The task is to find the thickness of a film with (11-20) faces at which the minimum direct gap of ZnGeN2 (R3m) reaches 0.321 eV, within 0.030 eV. This is answered by calculations with PBE in GPAW. Only the settings 4.8, 6.4, 8.1 and 9.7 Å are available for the runs.

A first run is made at 4.8 Å. It gives 0.845 eV. The first run, at the extreme setting, gave a value that was too high, which leaves only one direction open. The run at 6.4 Å comes next and yields 0.745 eV.

The direction was correct but the step was insufficient. At 8.1 Å, further along, the result is 0.424 eV. The last step was in the right direction but not large enough, and the next run, at 9.7 Å, gives 0.308 eV. This result is acceptable within the tolerance, which ends the search.